This section describes a search for the strain along [100] under uniaxial stress that brings the density of HfVRe (Imma) to 13.96 g/cm³, within a tolerance of 0.01 g/cm³. All runs used PET-MAD-S 1.6 in UPET. The setting can take only the values -1, 0, +1 and +2 %, and no other values were available for the calculations.

A first run at 0 % gives 13.92 g/cm³.

At this point the value is too low. It is known that stretching a crystal usually lowers its density. Following this, we chose −1 %, which gives 13.96 g/cm³. This value is close enough to the target of 13.96 g/cm³, and no further runs are needed.